**Finding a crystal with a target density among crystals that contain silver**

We have 9 crystals that contain silver and want one with a density of 6.181 g/cm³, give or take 0.200 g/cm³. Each candidate gets its own LDA calculation in VASP.

The following table gives the known mean atomic mass of each candidate.

```
candidate          structure  mean atomic mass (u)
ZnAg2SiSe4               I-4                    78
AlAg2                 I4/mmm                    81
Zr3Ag3Sn2               P4mm                   104
LiAlAg2              Heusler                    62
Ag5PdSn2                Pmm2                   110
Al4Ni2AgRh            P4/mmm                    55
TaAgO3      cubic perovskite                    67
NaAgO                 P4/nmm                    49
Ni4AgAuSn4                Pm                   101
```

Earlier results for crystals that contain silver show that those with a higher mean atomic mass mostly have a higher density as well. This trend guides the choice of candidates. First up is Ag5PdSn2, yielding 10.719 g/cm³. To bring the value down, we try Al4Ni2AgRh, with a mean atomic mass of 55 u, which is lower. It returns 7.052 g/cm³. Since the value lies above the target, we choose NaAgO for its lower mean atomic mass, 49 u. Its result is 5.885 g/cm³. After three runs, the search ends without a match. The results so far and the rule that guides the search put the mean atomic mass of the wanted crystal between 49 u and 55 u, yet none of the untried candidates falls in that range. The closest result belongs to NaAgO, at 5.885 g/cm³.